GeO2 (rutile): control of the basal-plane lattice thermal conductivity at 300 K by variation of the strain along [001] under uniaxial stress

Calculations with PET-OMAD-S, performed in UPET, are used to find the strain along [001] under uniaxial stress that brings the basal-plane lattice thermal conductivity at 300 K of GeO2 (rutile) to 31.7 W/(m K) within 0.1 W/(m K). The settings accessible to the calculations are restricted to -3, -2, -1 and 0 %.

The search is started at 0 %, which yields 33.2 W/(m K). Since the value at the extreme setting used first was too high, the search was continued on the only remaining side, with -2 %. A value of 32.6 W/(m K) was obtained. Although the last step was in the correct direction, it was too small. A run at -3 %, further along, yields 31.6 W/(m K). Since the deviation from 31.7 W/(m K) is within the tolerance, this setting was accepted and the search was terminated after three runs.